The question is at which biaxial strain in the (010) plane the density of NaLi2Sc3N3Cl3 (Cm) reaches 2.838 g/cm³, within 0.008 g/cm³. Calculations with PET-OMat-S in UPET provide the answer. Calculations are available only at -1.2, 0, +1.2 and +2.4 %, so the search is confined to these settings.

The first calculation, at 0 %, gives 2.896 g/cm³. It is known that stretching a crystal usually lowers its density. As the result so far was too high, the search continued with +2.4 %, yielding 2.789 g/cm³.

From the last two runs, a linear estimate puts the target at roughly +1.3 %. The closest setting that can be used is +1.2 %, where the value is 2.843 g/cm³. This lies within the tolerance, and the search ended there.

The complete series of runs, in the order in which it was carried out, is given in the following table.

```
strain (%)	density (g/cm³)
0	2.896
2.4	2.789
1.2	2.843
```